I want to know at what biaxial strain in the (010) plane the volume per atom of TaNb3O8 (Pmmm) comes to 12.370 Å³, within 0.030 Å³, and I determine this from SevenNet-0 calculations run in SevenNet 0.13.0. Runs are available only at -1, 0, +1 and +2 %.

Starting point: 0 %, with a result of 12.176 Å³. It is known that stretching a crystal usually gives it more volume. The value I have is too low, so I stepped to +1 % on the appropriate side and obtained 12.354 Å³. This is close enough to the target of 12.370 Å³, and the search ends after two runs.